To find out at which pressure the mean nearest-neighbour distance of Co5Ni3SiGe3 (P3m1) equals 2.305 Å to within 0.002 Å, a series of PBEsol calculations was run in VASP. Only the settings 0, 4, 8 and 12 GPa were available for the runs.

Starting at 0 GPa, the calculation returns 2.330 Å. It is known that pressure usually brings the atoms closer together. As the current value was too high, this pointed towards 8 GPa, and that run returned 2.304 Å. This is close enough to the target of 2.305 Å, so the search ended after two runs.